PBE calculations in GPAW are run on 8 crystals of space group I-4, one at a time, until one shows an effective hole mass of 0.61 mₑ within 0.01 mₑ. Each candidate's minimum direct gap is already available from earlier calculations, as shown here.

| candidate | minimum direct gap (eV) |
|---|---|
| AlInCdTe4 | 1.267 |
| Zn4TeSe2S | 1.157 |
| Li2ZnSnS4 | 2.138 |
| Li2CdSiTe4 | 1.734 |
| AlTlCdTe4 | 0.527 |
| AlGaCdTe4 | 1.469 |
| GeSnSe4 | 1.416 |
| Li2ZnSnSe4 | 1.499 |

The choice follows a trend from earlier results for crystals of space group I-4: where the minimum direct gap is larger, the effective hole mass is mostly larger as well. We begin with AlTlCdTe4. Its effective hole mass comes out as 0.18 mₑ. The value is too low. Moving to a larger minimum direct gap, we take Li2CdSiTe4, whose minimum direct gap is 1.734 eV, and obtain 0.43 mₑ. The last result is below the target, so Li2ZnSnS4 follows, whose minimum direct gap of 2.138 eV is larger. It yields 0.61 mₑ. This is the crystal the search was looking for. It took three runs.